Goal: a volume per atom of 14.05 Å³ for LuYO3 (R32), within 0.03 Å³, by choice of biaxial strain in the (11-20) plane. The runs are done with PBE in VASP 6.6.1. The calculations can be set up for the following settings and no others: -2, -1, 0, +1 and +2 %.

The search begins at 0 %, with a result of 14.40 Å³. It is known that stretching a crystal usually gives it more volume. The value so far is too high, so the next run uses -1 %, with a result of 14.23 Å³. A straight line through the last two runs reaches the target at about -2.1 %. The nearest available setting is -2 %, which gives 14.05 Å³. The result lies within the tolerance, and the target of 14.05 Å³ is met after three runs.